# Finding the strain along [100] under uniaxial stress at which TiSn3O8 (Immm) reaches a target volume per atom

At what strain along [100] under uniaxial stress does TiSn3O8 (Immm) reach a volume per atom of 11.589 Å³, within 0.010 Å³? Calculations with rigid-ion Morse in LAMMPS 22 Jul 2025 can answer that, as follows. Of all the settings one might want, only -4.5, -3, -1.5 and 0 % can actually be computed.

Starting at -3 %, the calculation gives 11.427 Å³.

So far the result is too low, and because stretching a crystal usually gives it more volume, the search moves to 0 %. That run gives 11.591 Å³.

That falls within the tolerance around the target, which ends the search.